To find a surface energy of 3.4 J/m² within 0.1 J/m² among 15 films with (10-10) faces that contain carbon, candidates are calculated one at a time with PBEsol in VASP 6.6.1. Values of mean nearest-neighbour distance for all candidates, taken from earlier calculations, are as follows.

```
candidate,crystal structure,film,mean nearest-neighbour distance (Å)
Ti2CO(10-10),R-3m,5.2 Å,1.95
V2WC3(10-10),P-62c,4.3 Å,1.98
Ta2NbC3(10-10),P-3m1,8.2 Å,2.08
ZrSiC2(10-10),P6_3mc,8.5 Å,1.92
TaNb2C3(10-10),P-3m1,8.2 Å,2.08
CsC8(10-10),P6/mmm,17.2 Å,1.62
ZrHf2CN2(10-10),P-3m1,11.2 Å,2.16
TiNbC2(10-10),R-3m,5.4 Å,2.01
Ta2C(10-10),CdI2 type,5.4 Å,2.11
Zr2HfCN2(10-10),P-3m1,8.4 Å,2.14
Sc2CO(10-10),R-3m,3.7 Å,2.08
Hf2TaC3(10-10),P-3m1,8.3 Å,2.14
ZrHfC2(10-10),R-3m,4.7 Å,2.15
HfNb2CN2(10-10),P-3m1,5.5 Å,2.03
TiSiC2(10-10),P6_3mc,14.0 Å,1.90
```

The choice uses the trend found earlier for films with (10-10) faces that contain carbon: a larger mean nearest-neighbour distance mostly comes with a higher surface energy.

First, TiNbC2(10-10) is calculated, giving 4.0 J/m². This is too high, so a crystal with a smaller mean nearest-neighbour distance follows: ZrSiC2(10-10) (1.92 Å), which gives 1.3 J/m². From the last two results, a straight line suggests a mean nearest-neighbour distance of about 1.99 Å. V2WC3(10-10), with 1.98 Å, is nearest among the rest and gives 3.4 J/m². The search therefore ends here, with this crystal as the one sought.